For NbV (Cmmm), we seek the biaxial strain in the (010) plane that brings the density to 7.669 g/cm³, allowing a deviation of 0.010 g/cm³. The values come from VASP 6.6.1 calculations with PBE. Calculations are available at -2.4, -1.2, 0, +1.2 and +2.4 % and at no other settings.

We begin at 0 %, where the calculation yields 7.513 g/cm³. With the current result too low, the next step follows from the fact that stretching a crystal usually lowers its density. That step is −1.2 %, and its value is 7.587 g/cm³. A straight line through the last two runs reaches the target at about −2.5 %. The nearest available setting is −2.4 %, which gives 7.673 g/cm³. This lies within the tolerance of the target, and the search ends after three runs.